We search 10 crystals that contain indium for a minimum direct gap of 2.498 eV, within 0.100 eV, calculating one candidate at a time with r2SCAN in the unnamed code.

The table below lists the formation energy of each candidate from earlier calculations.

| candidate | formation energy (eV/atom) |
|---|---|
| Ga2InN3 (C222) | −0.41 |
| AlInSbAs (P3m1) | −0.35 |
| YInO3 (R32) | −2.80 |
| AlIn3O6 (R3) | −2.15 |
| In3SbP2 (I-4m2) | −0.27 |
| In6SbAs2P3 (P31m) | −0.33 |
| In2O3 (P-3m1) | −1.68 |
| AlInC3N6 (R3c) | −0.31 |
| Al2GaIn2As5 (R3m) | −0.47 |
| AlGa3InAs5 (R3m) | −0.46 |

Since earlier results for crystals that contain indium mostly pair a higher formation energy with a smaller minimum direct gap, the candidates are chosen accordingly.

The search begins with YInO3. Its minimum direct gap is 3.441 eV. Being above the target, this calls for a higher formation energy. AlIn3O6, at −2.15 eV/atom, gives 2.542 eV. This crystal meets the target of 2.498 eV within the tolerance, and the search stops.